This report covers a search among 9 copper-doped crystals that contain selenium for a substitution energy of 2.461 eV within 0.090 eV. Each candidate is calculated separately with SevenNet-0 in SevenNet 0.13.0.

The candidates and their distances to the site's neighbours, as obtained in earlier calculations, are listed here.

```
candidate    crystal structure                      defect  mean distance to neighbours (Å)
ZnCdTeSe                   R3m  Cu-doped, cell of 28 atoms                            2.506
Zn3SeS2                     R3  Cu-doped, cell of 24 atoms                            2.352
CrAgSe2                    R3m  Cu-doped, cell of 28 atoms                            2.549
Mg2Mn3AlSe8               R-3m  Cu-doped, cell of 28 atoms                            2.463
MgCd2Se3                Cmc2_1  Cu-doped, cell of 24 atoms                            2.459
ZnHgTeSe                   R3m  Cu-doped, cell of 28 atoms                            2.500
SnSe                 rock salt  Cu-doped, cell of 32 atoms                            2.820
PdSe                 NiAs type  Cu-doped, cell of 36 atoms                            2.671
MgCdSeS                   P3m1  Cu-doped, cell of 36 atoms                            2.432
```

Earlier results for copper-doped crystals that contain selenium show that those with a larger distance to the site's neighbours mostly have a lower substitution energy. This guides the choice of candidates.

Starting with Cu-doped SnSe, the calculated substitution energy is 0.506 eV. This is too low, so a crystal with a smaller distance to the site's neighbours is next: Cu-doped CrAgSe2, with 2.549 Å. It gives 0.113 eV. Against the rule of thumb, the result for Cu-doped CrAgSe2 increased the distance to the target. Distance to the site's neighbours does not account for everything, so further candidates are calculated. Since the result is below target, Cu-doped MgCdSeS is chosen for its smaller distance to the site's neighbours of 2.432 Å. It gives 2.647 eV. By a linear estimate the target corresponds to a distance to the site's neighbours of about 2.441 Å. The nearest remaining candidate, Cu-doped MgCd2Se3 (2.459 Å), gives 2.430 eV. That matches the target of 2.461 eV, so this crystal is the one sought. The search is complete after four runs.